To find the pressure giving Li2PdI6 (I4/mmm) a lattice parameter a of 8.322 Å (tolerance 0.020 Å), a series of PBE calculations was carried out in GPAW 26.7.0. The settings open to calculation are limited to 0, 0.5, 1 and 1.5 GPa.

A first run at 0 GPa yields 8.641 Å. At this stage the result is too high. It is known that pressure usually shortens the lattice parameters, so the search moved to 0.5 GPa, which gave 8.552 Å. A straight line through the last two runs reaches the target at about 1.79 GPa. The nearest available setting is 1.5 GPa, which gives 8.312 Å. This meets the target within the tolerance, so the search is complete after three runs.